## Which pressure yields the wanted product of resistivity and mean free path in SnAs (rock salt)

At what pressure does the product of resistivity and mean free path of SnAs (rock salt) reach 9.494 ×10⁻¹⁶ Ω m², within 0.020 ×10⁻¹⁶ Ω m²? Calculations with r2SCAN in the unnamed plane-wave code answer this. Runs are possible only at 0, 1.5, 3 and 4.5 GPa.

At 0 GPa, the result is 9.646 ×10⁻¹⁶ Ω m².

The result is too high, and the first run sat at the edge of the range. So only one direction is left. Running 1.5 GPa gives 9.504 ×10⁻¹⁶ Ω m².

The target is 9.494 ×10⁻¹⁶ Ω m², and this result lies within the tolerance. We stop here.